## Strain along [1-100] under uniaxial stress as a control on the density of CuBi (NiAs type)

Using PET-MAD-S 1.6 in UPET 0.3.1, we look for the strain along [1-100] under uniaxial stress that brings the density of CuBi (NiAs type) to 10.631 g/cm³, within 0.006 g/cm³. We restrict the search to 0, +1.2, +2.4 and +3.6 %, since these are the only settings at which a run is possible.

At 0 %, our first run yields 10.668 g/cm³. The last value is too high, and stretching a crystal usually lowers its density. So we step to +2.4 %, where the calculation returns 10.592 g/cm³.

If we draw a straight line through the last two results, it hits the target near +1.2 %. At +1.2 %, the nearest setting, we obtain 10.630 g/cm³. With this value inside the tolerance, the search is complete after three runs.

The table below lists every run described above, in the order in which we made them.

```
strain (%),density (g/cm³)
0,10.668
2.4,10.592
1.2,10.630
```